We searched 12 crystals of space group R3m for one with a maximum zone-centre phonon frequency without LO shift of 278.73 cm⁻¹, within 10.00 cm⁻¹, computing the maximum zone-centre phonon frequency without LO shift of each candidate in turn with MACE-MPA-0 in MACE 0.3.16.

Earlier calculations provide the bulk modulus for the candidates, as summarised in the table.

| candidate | bulk modulus (GPa) |
|---|---|
| CaZnO2 | 88.29 |
| Be3CdTe2S2 | 55.34 |
| InBAsN | 71.37 |
| Cd4HgS5 | 50.70 |
| TiTaSiC | 165.53 |
| ZnHg4S5 | 50.52 |
| CaHfO2 | 71.10 |
| MgBe3Te2S2 | 58.10 |
| Mg3Cd2Te2Se3 | 39.80 |
| ScZn3InO6 | 129.37 |
| In4As3P | 56.49 |
| Zn2TeS | 48.70 |

Among crystals of space group R3m, a higher bulk modulus has mostly gone with a higher maximum zone-centre phonon frequency without LO shift in earlier results, and this guides which candidate to try.

A first calculation for In4As3P yields a maximum zone-centre phonon frequency without LO shift of 302.10 cm⁻¹. The value is above the target, and the next candidate therefore has a lower bulk modulus. For ZnHg4S5, with 50.52 GPa, the result is 286.84 cm⁻¹. With this the target of 278.73 cm⁻¹ is met within the tolerance, and this crystal is the answer.